Matching a wanted formation energy within crystals that contain cadmium

This search runs through 14 crystals that contain cadmium one by one. It stops at a formation energy of -0.57 eV/atom, within 0.06 eV/atom. All calculations use MACE-MPA-0 in MACE. Earlier calculations give the volume per atom of each candidate:

| candidate | volume per atom (Å³) |
|---|---|
| ZnCdSn2Sb4 (I-4) | 34.1 |
| In2CdGeSb4 (I-42m) | 34.4 |
| Zn3CdHg2Se6 (Cm) | 27.1 |
| ZnCdO2 (P3m1) | 14.6 |
| Zn7CdS8 (P3m1) | 21.0 |
| Ga2Cd3O6 (R3m) | 13.8 |
| ZnCdSn2Sb4 (Ama2) | 34.2 |
| Cd3TeSe2 (Cmc2_1) | 32.3 |
| MgZn3Cd2O6 (P31m) | 13.8 |
| CdSnTeSe (R3m) | 28.4 |
| MgZn2Cd2Te5 (C2/m) | 26.7 |
| Mg2Cd3O5 (Cm) | 14.9 |
| LaTaCd2N4 (I-4m2) | 14.3 |
| Zn2CdSe3 (Cmc2_1) | 25.7 |

Earlier results cover crystals that contain cadmium. In these, the formation energy is mostly higher where the volume per atom is larger. The search uses this as a guide. Candidate one is ZnCdSn2Sb4 (I-4). Result: -0.04 eV/atom. The result exceeds the target. So the search moves to a smaller volume per atom, picking Zn3CdHg2Se6 (27.1 Å³). The result is -0.51 eV/atom. This is the crystal that was looked for. The search took two runs.